**Tuning the lattice parameter a of BiO2 (P4_2/mnm) by pressure**

To see at which pressure BiO2 (P4_2/mnm) attains a lattice parameter a of 5.026 Å, within 0.006 Å, we run a sequence of calculations with LAK in VASP. We should keep in mind that runs can only be made at the following settings: 0, 2, 4 and 8 GPa.

The first calculation is done at 0 GPa. It gives 5.148 Å. The value so far is too high. Since pressure usually shortens the lattice parameters, the next setting should lie on the side this indicates, and so we take 4 GPa, which gives 5.083 Å.

The straight line through the two most recent results crosses the target close to 7.5 GPa. So we run at 8 GPa, the nearest setting, and get 5.029 Å. This is within the tolerance, and the search is complete after three runs.